# Finding a crystal with a wanted surface energy among films with (0001) faces

Which of the 12 films with (0001) faces reaches a surface energy of 2.75 J/m², within 0.08 J/m²? We answer this by calculating candidates one at a time with PBE in SIESTA. For each candidate, the mean nearest-neighbour distance is known from previous calculations, as listed below.

```json
[
  {"candidate": "Ti(0001)", "crystal structure": "hcp", "film": "20.9 Å", "mean nearest-neighbour distance (Å)": 2.8149},
  {"candidate": "Zr3Hf(0001)", "crystal structure": "P6_3/mmc", "film": "5.1 Å", "mean nearest-neighbour distance (Å)": 2.9326},
  {"candidate": "Sc2O3(0001)", "crystal structure": "P-3m1", "film": "5.5 Å", "mean nearest-neighbour distance (Å)": 2.1324},
  {"candidate": "YOF(0001)", "crystal structure": "R-3m", "film": "18.8 Å", "mean nearest-neighbour distance (Å)": 2.3299},
  {"candidate": "Zr3N2(0001)", "crystal structure": "R-3c", "film": "5.2 Å", "mean nearest-neighbour distance (Å)": 2.1153},
  {"candidate": "SiO2(0001)", "crystal structure": "P3_121", "film": "5.5 Å", "mean nearest-neighbour distance (Å)": 1.5978},
  {"candidate": "Sn3N4(0001)", "crystal structure": "P6_3/m", "film": "5.2 Å", "mean nearest-neighbour distance (Å)": 2.0620},
  {"candidate": "Al(0001)", "crystal structure": "P6_3/mmc", "film": "16.6 Å", "mean nearest-neighbour distance (Å)": 2.8344},
  {"candidate": "Ni3S2(0001)", "crystal structure": "R32", "film": "7.0 Å", "mean nearest-neighbour distance (Å)": 2.2298},
  {"candidate": "Cu(0001)", "crystal structure": "hcp", "film": "8.2 Å", "mean nearest-neighbour distance (Å)": 2.5476},
  {"candidate": "Si3N4(0001)", "crystal structure": "P6_3/m", "film": "7.3 Å", "mean nearest-neighbour distance (Å)": 1.6985},
  {"candidate": "In(0001)", "crystal structure": "R-3m", "film": "14.2 Å", "mean nearest-neighbour distance (Å)": 3.3463}
]
```

Among films with (0001) faces, a larger mean nearest-neighbour distance has mostly gone together with a lower surface energy in earlier results. That trend helps decide which candidate to try next.

We started with Sc2O3(0001), which gives 0.54 J/m². That is too low, so the next candidate should have a smaller mean nearest-neighbour distance. We chose Si3N4(0001), whose mean nearest-neighbour distance is 1.6985 Å, and it gives 2.77 J/m². With this value inside the tolerance, the search is complete and this crystal is the answer.